To find a crystal among 12 films that contain scandium with a density of states near the Fermi level of 0.362 states/eV per atom (within 0.070 states/eV per atom), candidates were calculated one after another at the PBEsol level using Quantum ESPRESSO.

The following table collects the mean nearest-neighbour distances of the candidates, which are known from earlier calculations.

```
candidate         crystal structure                     film  mean nearest-neighbour distance (Å)
MgScPd2(111)                      –   8 Å, Pd at the surface                                2.730
ScBC(11-20)                P6_3/mmc                    7.3 Å                                1.886
ScVSi2Ge2(010)                 Amm2                    7.3 Å                                2.516
ScZr2(111)                        –   8 Å, Zr at the surface                                3.098
ScSe(001)                 rock salt                    8.1 Å                                2.609
Sc5Zr2B14(11-20)                  –  11 Å, Zr at the surface                                1.996
ScIrSi3(100)                   I4mm                    4.1 Å                                2.448
YSc(001)                          –  10 Å, Sc at the surface                                3.255
MgScAl2(111)                      –   8 Å, Al at the surface                                3.001
SrScSi2Sn2(010)                Amm2                    4.2 Å                                2.815
LiSc(0001)                        –  10 Å, Sc at the surface                                3.053
ScVSi2(010)                  Pmc2_1                    5.0 Å                                2.473
```

The choice among the candidates is guided by earlier results for films that contain scandium, in which a larger mean nearest-neighbour distance mostly came with a higher density of states near the Fermi level.

A first calculation for MgScPd2(111) gives 0.821 states/eV per atom. With the result above the target, we turned to ScIrSi3(100), whose mean nearest-neighbour distance of 2.448 Å is smaller, and found 0.598 states/eV per atom. A linear estimate from the last two results places the target near a mean nearest-neighbour distance of 2.150 Å. The closest remaining candidate is Sc5Zr2B14(11-20), with 1.996 Å. It gives 0.409 states/eV per atom. With this result, the search has found the crystal it was looking for, after three runs.